Among 13 crystals that contain cadmium, the one with an elastic constant C11 of 43 GPa, within 5 GPa, was sought by calculating one candidate after another with PBE in SIESTA 5.4.2.

Previous calculations supply the mean nearest-neighbour distance for all candidates, listed in the table that follows.

| candidate | mean nearest-neighbour distance (Å) |
|---|---|
| MgZn2CdO4 (P3m1) | 2.019 |
| ZrCdCu2 (Heusler) | 2.768 |
| LiCd3 (Cu3Au type) | 3.049 |
| ZnCd2Te3 (I-4m2) | 2.794 |
| Cd2TeSe (P-4m2) | 2.750 |
| Cd2HgTe3 (I-4m2) | 2.853 |
| Cd3SiO (Pm-3m) | 2.493 |
| SrCd (CsCl type) | 3.495 |
| CdPtCl6 (R-3) | 2.402 |
| MgCd2Te3 (I-4m2) | 2.851 |
| CdTe (zinc blende) | 2.870 |
| Cd3HgSeS3 (P3m1) | 2.595 |
| MgZn2CdS4 (P3m1) | 2.423 |

For crystals that contain cadmium, previous results indicate that the elastic constant C11 is mostly lower when the mean nearest-neighbour distance is larger, and the search made use of this. The first candidate is MgZn2CdO4, whose elastic constant C11 comes out as 168 GPa. Being too high, the result leads to CdTe, a candidate with a larger mean nearest-neighbour distance of 2.870 Å. Its calculation gives 45 GPa. This is the crystal that was sought, and the search ends here.